Identifying a crystal with a given Fermi velocity among crystals that contain silver

Which of the 13 crystals that contain silver has a Fermi velocity of 2.33 ×10⁵ m/s, within 0.40 ×10⁵ m/s? To answer this, candidates were calculated one after another with rev-vdW-DF2 in VASP. Prior calculations have established the mean nearest-neighbour distance of all the candidates, and we summarise them as follows.

```
candidate         mean nearest-neighbour distance (Å)
AgF (I4/mmm)                                    2.388
GaAgO2 (R3m)                                    1.949
InAgAu2 (Pmm2)                                  2.902
In2CuAg (P4mm)                                  2.807
Al2CuAg (P2/m)                                  2.684
CuAg2Ru (P3m1)                                  2.671
InAg2Au (P4/mmm)                                2.919
ZnGaAgPt (F-43m)                                2.726
Cu2AgAu (I4/mmm)                                2.695
GaInAgPt (F-43m)                                2.856
Cu2AgPt (I4/mmm)                                2.648
TiCuAg2 (P3m1)                                  2.732
AlCuAg2 (P3m1)                                  2.646
```

Earlier data for crystals that contain silver suggest that the mean nearest-neighbour distance and the Fermi velocity vary together: where the mean nearest-neighbour distance is larger, the Fermi velocity is mostly higher as well. The choice of candidates followed this pattern. For the first candidate, AlCuAg2, the calculation gave 8.82 ×10⁵ m/s. With the result above the target, the search moved to AgF, whose mean nearest-neighbour distance is smaller at 2.388 Å, and obtained 2.27 ×10⁵ m/s. This crystal thus satisfies the target of 2.33 ×10⁵ m/s and concludes the search.